## Pressure and the lattice parameter a of TiTaMoC3 (P3m1)

The target was a lattice parameter a of 3.091 Å, within 0.002 Å, for TiTaMoC3 (P3m1), to be reached by choosing the pressure. The calculations were done with r2SCAN in VASP. Runs were possible only at 0, 4, 8, 12 and 16 GPa.

The search began at 0 GPa, which gave 3.105 Å. The value so far was too high. Since pressure usually shortens the lattice parameters, the next run used 4 GPa, which gave 3.092 Å. That value was close enough to 3.091 Å, and the search stopped there, having taken two runs.